The task is to find the biaxial strain in the (100) plane at which Cd2SnO4 (Pbam) has a volume per atom of 12.481 Å³. A deviation of 0.040 Å³ is allowed. Each run uses HSE06 in the unnamed plane-wave code. The calculations can be done only at -2.4, -1.2, 0, +1.2 and +2.4 %.

The first run is at 0 %. It gives 12.666 Å³. The last result was too high. The next step follows from the fact that stretching a crystal usually gives it more volume. We therefore try -2.4 %. The run gives 12.315 Å³. The last two runs give a linear estimate of about -1.3 %. The nearest available setting is -1.2 %. There we get 12.489 Å³. The value lies within the tolerance. We stop after three runs.